Let's find the thickness of a film with (110) faces at which the electron affinity of MgSe (zinc blende) hits 3.006 eV, within 0.007 eV. We use VASP 6.6.1 with r2SCAN for each run. Keep in mind that runs are possible only at 4.2, 8.4, 12.6 and 16.8 Å, and at no other setting.

A first run at 8.4 Å gives 3.096 eV. The result is too high, and we need a second point to know which way to move. At 16.8 Å we get 3.150 eV.

That made things worse, which tells us to go the other way. At 4.2 Å we get 3.006 eV. This is close enough to 3.006 eV, and we can stop after three runs.

The table below lists every run from this section, in the order we ran them.

| thickness (Å) | electron affinity (eV) |
|---|---|
| 8.4 | 3.096 |
| 16.8 | 3.150 |
| 4.2 | 3.006 |